Among 11 crystals of space group I-4m2, one with a minimum direct gap within 0.100 eV of 4.027 eV is sought. Calculations with PBEsol in GPAW are run for one candidate at a time. The table below lists the mean nearest-neighbour distance of each candidate, taken from earlier calculations.

```
candidate   mean nearest-neighbour distance (Å)
RbAlH4                                    1.844
RbInH4                                    1.961
ZrHfO4                                    2.061
KInF4                                     2.105
LaTaSiGeO8                                1.801
Cd3SeS2                                   2.542
KAlF4                                     1.883
ZrHfSi2O8                                 1.720
Mg3TeSe2                                  2.616
RbGaH4                                    1.832
MgScSe2I                                  2.649
```

The choice of candidates follows a pattern seen in earlier results for crystals of space group I-4m2: a larger mean nearest-neighbour distance mostly comes with a smaller minimum direct gap.

Starting with KAlF4, the calculation gives 6.449 eV.

The result exceeds the target. Moving to a larger mean nearest-neighbour distance, the next candidate is Cd3SeS2 (2.542 Å), which gives 0.772 eV.

The last two results, joined by a straight line, point to a mean nearest-neighbour distance near 2.164 Å. Next is KInF4, whose mean nearest-neighbour distance of 2.105 Å is the closest remaining. The result is 4.084 eV.

With this result, the search has found its crystal.